Screening crystals that contain cadmium for a wanted transverse speed of sound

The question for this entry: which of 12 crystals that contain cadmium has a transverse speed of sound of 3.17 km/s, within 0.05 km/s? We calculate the transverse speed of sound with r2SCAN+rVV10 in the unnamed plane-wave code, one candidate at a time. The table below lists the mean atomic mass of each candidate, which is already known.

| candidate | mean atomic mass (u) |
|---|---|
| MgZnCd2S2O2 (Amm2) | 51.33 |
| CrAl3Cd2S8 (R-3m) | 43.87 |
| Be3CdO4 (I-42m) | 25.43 |
| Al2CdS4 (spinel) | 42.09 |
| Mg3Cd (Cu3Au type) | 46.33 |
| Cr3AlCd2S8 (R-3m) | 47.45 |
| Cd2TeSe (P3m1) | 107.85 |
| CrAlCdS4 (Imma) | 45.66 |
| Cr2CdS4 (spinel) | 49.23 |
| MgZnCd2O4 (Amm2) | 47.31 |
| CdSn2Se2S (P3m1) | 89.97 |
| La2MnCdO6 (R-3) | 54.12 |

Earlier results tell us that for crystals that contain cadmium, the transverse speed of sound is mostly lower when the mean atomic mass is higher. That guides the choice here.

Our first calculation is for Be3CdO4: 4.14 km/s.

The result is above the target. We move to a higher mean atomic mass and pick MgZnCd2S2O2 (51.33 u), which gives 1.85 km/s.

A straight line through the last two results puts the target at a mean atomic mass of about 36.40 u. Of the candidates left, Al2CdS4 comes nearest (42.09 u), and it gives 3.15 km/s.

With 3.15 km/s, Al2CdS4 meets the target of 3.17 km/s, so we stop here after three runs.